Matching a target electronic permittivity within a set of crystals of space group Fm-3m

We calculate the electronic permittivity of 9 crystals of space group Fm-3m one by one with LDA in Quantum ESPRESSO until one reaches 3.33 within 0.05. We use crystal structures that were relaxed beforehand with PBEsol. For each candidate, the minimum direct gap is already known from earlier calculations:

```
candidate   minimum direct gap (eV)
Cs2GeCl6                        2.0
Cs2SiF6                         7.0
Cs3AlF6                         6.3
Cs2PtCl6                        1.9
Cs2TeCl6                        2.7
Cs2NaYCl6                       4.9
Cs2LiLaCl6                      4.8
Cs2NaLaCl6                      5.0
Rb2SiF6                         7.0
```

For crystals of space group Fm-3m, earlier results link a larger minimum direct gap to a mostly lower electronic permittivity, and the search relies on this link.

1. The search starts at Cs2GeCl6, whose electronic permittivity is 3.05.
2. We continue with Cs2PtCl6, whose minimum direct gap is smaller at 1.9 eV, because the last result is too low. This yields 3.30.

With this value within the tolerance, the search has found its crystal after two runs.